## Finding the strain along [110] under uniaxial stress at which Ti2HgC2 (P4mm) reaches a target transverse strain

Using the unnamed code with PBE, runs at several settings were made to find the strain along [110] under uniaxial stress at which the transverse strain of Ti2HgC2 (P4mm) is -0.156 %, within 0.030 %. Only the settings -1.5, -0.75, +0.75 and +1.5 % were available for the runs.

Starting at -1.5 %, the calculation returns 0.298 %. Physics gives a clear hint here: a crystal that is stretched in one direction usually shrinks across it. With the value too high, the next setting to try was -0.75 %, and it produced 0.151 %. A linear estimate from the last two runs puts the target near +0.82 %, so I chose the nearest available setting, +0.75 %, where the result is -0.160 %. Since this result lies within the tolerance, the search was complete after three runs.